### Matching a target minimum optical phonon frequency across crystals of two elements

For 11 crystals of two elements, PET-MAD-S 1.6 calculations in UPET determine the minimum optical phonon frequency one crystal at a time until one matches 67.86 cm⁻¹ within 5.00 cm⁻¹. From earlier calculations, the bulk modulus of every candidate is known:

```
candidate,structure,bulk modulus (GPa)
Ge9Sn,Imm2,57.3
NbC,NiAs type,304.2
PtP2,Pa-3,159.6
RuGe,P2_13,150.9
Si7Ge5,Cm,80.0
AgAu,P4/mmm,104.4
NbCu5,P6_322,155.4
Nb7Mo,Pm-3,138.1
RbC8,P6/mmm,84.9
V2H,C222,171.3
BeCd2,Amm2,55.8
```

In earlier results, crystals of two elements whose bulk modulus is higher mostly show a minimum optical phonon frequency that is higher. The choice of candidates relies on this.

The search begins with V2H, which gives 191.52 cm⁻¹. The result exceeds the target. We pick BeCd2, with a lower bulk modulus of 55.8 GPa, and obtain 32.21 cm⁻¹. A straight line through the last two results puts the target at a bulk modulus of about 81.6 GPa. Among the remaining candidates, Si7Ge5 comes nearest (80.0 GPa), and it gives 69.81 cm⁻¹. That matches the target of 67.86 cm⁻¹ within the tolerance, and the search ends after three runs.